The aim was to find the biaxial strain in the (110) plane at which the density of Al2NiRu (P4/mmm) came to 7.027 g/cm³, within 0.020 g/cm³. The runs used PBEsol in Quantum ESPRESSO. Only a fixed set of settings was available for the simulations: -1, 0, +1 and +2 %.

The initial run was made at 0 % and gave 7.090 g/cm³. The value so far was too high. Since stretching a crystal usually lowers its density, the next run used +2 %, which gave 6.895 g/cm³. According to a linear estimate from the last two points, the target lay at about +0.6 %. The run at +1 %, the nearest setting, gave 6.991 g/cm³. Neither of the two neighbouring settings, 0 % and +1 %, gave a result within the tolerance, even though 7.027 g/cm³ lay between their values. The best of them was +1 %, with 6.991 g/cm³. A straight line between the two results met the target at roughly +0.6 %.

The table that follows records all the runs in the order they took place.

| strain (%) | density (g/cm³) |
|---|---|
| 0 | 7.090 |
| 2 | 6.895 |
| 1 | 6.991 |